This memo tracks a search: for VRuO4 (Cmmm), what strain along [001] under uniaxial stress brings the density of states at the Fermi level to 0.617 states/eV per atom within 0.007 states/eV per atom? Each run uses PBE in VASP. For this study, runs are limited to -2.4, -1.2, 0, +1.2 and +2.4 %, with nothing in between.

We start at 0 % and get 0.637 states/eV per atom.

That is too high, and one run does not show which way to move, so the second run goes at -1.2 %. It gives 0.600 states/eV per atom. This one does not converge on a setting. The target, 0.617 states/eV per atom, lies between what -1.2 % and 0 % give, and both are outside the tolerance. -1.2 % comes closest with 0.600 states/eV per atom. Linear interpolation suggests about -0.6 % would hit it.